**Selecting a crystal by net spin moment per atom from a set of crystals that contain cobalt**

Consider 11 crystals that contain cobalt. Using PBEsol in FLEUR, we calculate the net spin moment per atom candidate by candidate until one reaches 0.29 μB within 0.05 μB.

The table below lists, for each candidate, the density of states near the Fermi level obtained in earlier calculations.

| candidate | DOS within 0.2 eV of the Fermi level (states/eV per atom) |
|---|---|
| Co3Ge2 (P-6m2) | 0.9 |
| AlCo2 (cubic Laves) | 1.3 |
| Fe6CoPt (P4/mmm) | 0.6 |
| Co3RuSi4 (R3) | 0.6 |
| Fe2Co5Pt3 (P3m1) | 1.1 |
| CoNi2Cu2 (R-3m) | 1.0 |
| FeCo3B4 (Pm) | 0.6 |
| CoCu2Ag (Pmm2) | 0.9 |
| Al2CoNi (R3m) | 1.0 |
| CoRh (C2/m) | 1.6 |
| InCoO3 (cubic perovskite) | 0.7 |

To guide the choice, we use what earlier results for crystals that contain cobalt show, namely that a higher density of states near the Fermi level usually comes with a larger net spin moment per atom.

We start with CoNi2Cu2, for which the calculation gives 0.52 μB. We are above the target and therefore move to a lower density of states near the Fermi level. For Co3Ge2, at 0.9 states/eV per atom, we find 0.38 μB. This is too high, so we turn to a crystal with a lower density of states near the Fermi level: InCoO3, whose density of states near the Fermi level is 0.7 states/eV per atom. It gives 0.29 μB. We have therefore found the crystal we were looking for, after three runs in total.